## Which biaxial strain in the (010) plane gives the mean nearest-neighbour distance we want for CuAg5Sn2 (Pmm2)

For CuAg5Sn2 (Pmm2) we search for the biaxial strain in the (010) plane that gives a mean nearest-neighbour distance of 2.8634 Å within 0.0010 Å. Each run is a vdW-DF-cx calculation in SIESTA. Runs are possible only at -3, -2, -1 and 0 %.

The first run, at -2 %, gives 2.8545 Å. The value so far is too low. Since stretching a crystal usually moves its atoms apart, the next setting to try is 0 %, which gives 2.8677 Å.

A linear estimate from the last two runs points to about -0.7 %. We run at the closest available setting, -1 %, and get 2.8635 Å. The result lies within the tolerance, and we stop the search at this point.